Goal: among 9 crystals of space group Cmc2_1, find one whose longitudinal speed of sound is 5.0 km/s, allowing 0.1 km/s either way. We run PBE in VASP for one candidate at a time.

From previous calculations, we already know the volume per atom of every candidate. They are listed below.

\begin{tabular}{lr}
\hline
candidate & volume per atom (Å³) \\
\hline
Si2P2O & 18.953 \\
CsKSe3 & 36.297 \\
Si2As2O & 21.012 \\
Ti2N2O & 16.694 \\
Si2N2O & 12.175 \\
Al2InP3 & 22.486 \\
Al2InAs3 & 25.313 \\
GaIn2P3 & 24.410 \\
Al2InN3 & 12.158 \\
\hline
\end{tabular}

To choose among the candidates, we lean on earlier results for crystals of space group Cmc2_1. In those, a larger volume per atom mostly came with a lower longitudinal speed of sound.

1. We start with Ti2N2O, which gives 7.1 km/s.
2. That is too high, so we pick a crystal with a larger volume per atom next: GaIn2P3, whose volume per atom is 24.410 Å³. It gives 5.0 km/s.

This is close enough to the target of 5.0 km/s, so the search ends with this crystal after two runs.